At which biaxial strain in the (001) plane does Si5SnC6 (Cm) attain a density of 4.116 g/cm³ within 0.010 g/cm³? I address this question with PBE in VASP 6.6.1. The settings available to me were -3, -2, -1 and 0 %, and I have no results in between.

My first run, at 0 %, gives 4.043 g/cm³.

At this point my result was too low. It is known that stretching a crystal usually lowers its density, so the next setting I chose was −1 %, and it yielded 4.113 g/cm³. The result agrees with 4.116 g/cm³ within the tolerance, which concluded the search. In total I made two runs.